Task: find the pressure at which the lattice parameter a of TiNb4N5 (C2/m) reaches 10.1716 Å, within 0.0060 Å. Each run calculates the lattice parameter a with PBEsol in VASP. Each run must use one of the following settings: 0, 3, 6 and 12 GPa.

Starting at 0 GPa, the result is 10.2287 Å. It is known that pressure usually shortens the lattice parameters. As the value so far is too high, 6 GPa is chosen next and yields 10.1707 Å. With this result inside the tolerance, the search for 10.1716 Å is complete.